Here I try to find, out of 15 crystals of three elements, one whose density is 7.52 g/cm³ within 0.30 g/cm³. Each candidate is calculated separately with PBEsol in VASP. The mean atomic mass of each candidate is already known and is listed below.

```
candidate,structure,mean atomic mass (u)
HgCdTe2,Cm,142.1
ZrTa7C8,I4/mmm,90.9
Fe4Co3Pt,Im-3m,74.4
CaCrO4,I4_1/amd,26.0
Sr3SeS2,P-3m1,67.7
TiTaSi,half-Heusler,85.6
LiAg2Cl6,P321,48.4
AgRhRu2,P3m1,103.2
TiOsAs,P31m,104.3
ZnPb6Se7,R-3m,133.0
Pt4Se3S5,Cm,98.1
Si3Ge6Sn5,R3m,79.5
KTe2O6,Fd-3m,43.4
Cr2HgS4,spinel,61.8
AlInO3,I4/mcm,38.0
```

I chose candidates with this in mind: among crystals of three elements, earlier results show that the density is mostly higher where the mean atomic mass is higher.

1. Starting with LiAg2Cl6, I obtain a density of 3.78 g/cm³.
2. The result is too low. I move to a higher mean atomic mass and try TiTaSi (85.6 u), which gives 7.58 g/cm³.

This crystal meets the target of 7.52 g/cm³, which ends the search.